Aim: find the biaxial strain in its plane at which CoTe2 (single layer) has a mean nearest-neighbour distance of 2.552 Å, within 0.001 Å. The runs use AM05 in SIESTA. Only -1, 0, +1 and +2 % are on offer as run settings.

Starting at -1 %, the result is 2.536 Å. Current result too low. Physically, stretching a crystal usually moves its atoms apart. That points towards 0 %, which returns 2.542 Å.

On a straight line through the last two results, the target would lie at about +1.7 %. The nearest setting to hand is +2 %. It gives 2.552 Å. Inside the tolerance, so no further runs are needed. Three runs in all.